# Searching among crystals that contain oxygen for a given minimum direct gap

Here the search runs over 10 crystals that contain oxygen. The aim is a minimum direct gap of 5.165 eV, within 0.200 eV, and each candidate is calculated separately with DD-r2SCANH in the unnamed plane-wave code. All crystal structures were first relaxed with a different method, namely HSE06, and then used in these calculations. What we know in advance is the mean atomic mass of each candidate, shown in the table below.

```
candidate       mean atomic mass (u)
LiAgB2O4 (I-4)                  25.1
Nb2O5 (C2/m)                    38.0
LaTaO4 (Pbca)                   64.0
WMoO6 (P4/n)                    47.0
ZnGeO3 (R-3)                    37.2
Cu2O (Pn-3m)                    47.7
GeO2 (Pbcn)                     34.9
Cd2SnO4 (Pbam)                  58.2
TiO2 (Pnma)                     26.6
MgO2 (Pa-3)                     18.8
```

Within crystals that contain oxygen, earlier results show a higher mean atomic mass mostly paired with a smaller minimum direct gap, and this is what guides the choice here. The first candidate is MgO2, whose minimum direct gap comes out as 9.119 eV. Too high. Following the rule of thumb, we choose WMoO6, whose mean atomic mass of 47.0 u is higher, and find 1.989 eV. The two latest results, taken on a straight line, point to a mean atomic mass of roughly 34.4 u. We choose GeO2, whose mean atomic mass of 34.9 u is the nearest remaining, and obtain 5.264 eV. Since the result is within the tolerance, the search has found its crystal.